Among 11 crystals of space group R-3m, the search looks for a maximum zone-centre phonon frequency without LO shift of 638 cm⁻¹, allowing 20 cm⁻¹. Each candidate is calculated separately with PBEsol in VASP 6.6.1.

Each candidate has a volume per atom from earlier calculations. These are listed below.

| candidate | volume per atom (Å³) |
|---|---|
| YTlTe2 | 33.0 |
| ZrTaSi2 | 17.8 |
| Sc2AlInN4 | 10.8 |
| TiSiN2 | 8.4 |
| Zr2CO | 12.4 |
| KLaSe2 | 31.4 |
| GaAl3N4 | 8.6 |
| Ta2Nb3 | 17.5 |
| TlBiS2 | 26.1 |
| Sn2TeSe | 28.6 |
| Na3AgO2 | 19.6 |

The search is guided by earlier results for crystals of space group R-3m, in which a larger volume per atom mostly came with a lower maximum zone-centre phonon frequency without LO shift.

First, KLaSe2 is calculated. Result: 169 cm⁻¹. The result falls short of the target. Next comes Ta2Nb3, whose volume per atom is smaller at 17.5 Å³. Result: 192 cm⁻¹. Since the value is below the target, the search moves to a smaller volume per atom. TiSiN2, at 8.4 Å³, yields 761 cm⁻¹. Fitting a straight line to the last two points places the target near a volume per atom of 10.4 Å³. Sc2AlInN4, with 10.8 Å³, is nearest among those left and yields 672 cm⁻¹. A straight line through the two latest results gives a volume per atom of about 11.7 Å³. Zr2CO comes nearest with 12.4 Å³, and its result is 640 cm⁻¹. With this result inside the tolerance, the crystal is identified and the search is complete after five runs.